## Films with (0001) faces with a target surface energy: a computational search

To identify which of 11 films with (0001) faces has a surface energy of 1.57 J/m² within 0.10 J/m², we compute the surface energy of individual candidates sequentially with WC in SIESTA.

For each candidate, the mean nearest-neighbour distance has been determined in earlier calculations. These values are collected below.

```
candidate	crystal structure	film	mean nearest-neighbour distance (Å)
Si3N4(0001)	P6_3/m	5.8 Å	1.674
GeO2(0001)	P3_121	5.6 Å	1.724
Rh2O3(0001)	R-3c	7.0 Å	1.970
Fe3Ni2(0001)	R-3m	8.1 Å	2.322
Pb(0001)	hcp	14.6 Å	3.432
Ti2O3(0001)	R-3c	9.3 Å	1.925
CoNi2(0001)	P-3m1	6.0 Å	2.416
In2O3(0001)	R-3c	7.3 Å	2.087
Ag3Sn(0001)	P6_3/mmc	7.1 Å	2.957
Li3Ag(0001)	P6_3/mmc	9.3 Å	2.743
Ga2Se3(0001)	R-3c	8.8 Å	2.580
```

Among films with (0001) faces, previous calculations indicate that a larger mean nearest-neighbour distance generally accompanies a lower surface energy, and the selection is made accordingly.

For the first candidate, Ti2O3(0001), the calculation yields 1.97 J/m². The result being too high, the search proceeds to In2O3(0001), whose mean nearest-neighbour distance of 2.087 Å is larger. It returns 1.16 J/m². The linear estimate based on the preceding two results gives a mean nearest-neighbour distance of roughly 2.005 Å. We therefore calculate Rh2O3(0001) (1.970 Å), the closest remaining candidate, and obtain 1.61 J/m². Accordingly, this is the crystal in question, and the search ends here.